This search goes through 11 crystals of space group P4/nmm to find one with an elastic constant C11 of 84.44 GPa, within 10.00 GPa. The elastic constant C11 is calculated with PET-MAD-S 1.6 in UPET, one candidate at a time. Here is the mean nearest-neighbour distance of every candidate, taken from earlier calculations:

```
candidate  mean nearest-neighbour distance (Å)
VPdGe                                     2.56
MgCuP                                     2.48
BaCuTe2                                   2.83
TaAlN                                     2.35
VWN                                       2.12
ZrSiO                                     2.24
RbAgS                                     2.93
NaMgAs                                    2.77
LaGaPd2Sb                                 2.75
TaNbN                                     2.23
HfTiN2                                    2.11
```

Among crystals of space group P4/nmm, those with a larger mean nearest-neighbour distance have mostly shown a lower elastic constant C11 in earlier results. That rule guides the choice here. Starting with MgCuP, the calculation yields 175.73 GPa. The value lies above the target. A crystal with a larger mean nearest-neighbour distance is therefore next: VPdGe, whose mean nearest-neighbour distance is 2.56 Å. It gives 194.10 GPa. Contrary to expectation, VPdGe moved the result away from the target. The mean nearest-neighbour distance alone does not decide the outcome, and the search goes on. Because the result is too high, we choose NaMgAs, whose mean nearest-neighbour distance of 2.77 Å is larger. Its result is 87.74 GPa. This crystal matches the target, which ends the search after three runs.